Screening crystals that contain boron by maximum zone-centre phonon frequency without LO shift

We look among 12 crystals that contain boron for one whose maximum zone-centre phonon frequency without LO shift is 669.8 cm⁻¹, to within 20.0 cm⁻¹. Each candidate is calculated separately with PET-OMAD-S in UPET.

Each candidate with its mean atomic mass, which we already have:

| candidate | structure | mean atomic mass (u) |
|---|---|---|
| In4B2AsP5 | Pm | 59.22 |
| AlBSbN | R3m | 43.39 |
| Li2BC2 | I4/mmm | 9.74 |
| InBC | P6_3/mmc | 45.88 |
| Ta4B3 | R3m | 108.03 |
| ScAlBN3 | P3m1 | 20.79 |
| InBAsP | P3m1 | 57.88 |
| YScB2N4 | P4/mmm | 26.44 |
| Ga3InB2As6 | P3m1 | 66.26 |
| InB3Sb4 | Pmm2 | 79.29 |
| B3PN2 | Imm2 | 15.24 |
| B3SbAs2N2 | P3m1 | 41.51 |

For crystals that contain boron, earlier results point one way: a higher mean atomic mass mostly comes with a lower maximum zone-centre phonon frequency without LO shift. The choice of candidate follows this.

First candidate: InB3Sb4. Its maximum zone-centre phonon frequency without LO shift comes out at 603.4 cm⁻¹. The result is below the target, so we move to a lower mean atomic mass. Ga3InB2As6 has 66.26 u and gives 596.0 cm⁻¹. The result for Ga3InB2As6 moved away from the target, against the rule of thumb. So the mean atomic mass is not all that counts. The search goes on. Since that is too low, we pick a crystal with a lower mean atomic mass, namely In4B2AsP5 at 59.22 u. It gives 653.3 cm⁻¹. That matches the target of 669.8 cm⁻¹, so this crystal is the one, found after three runs.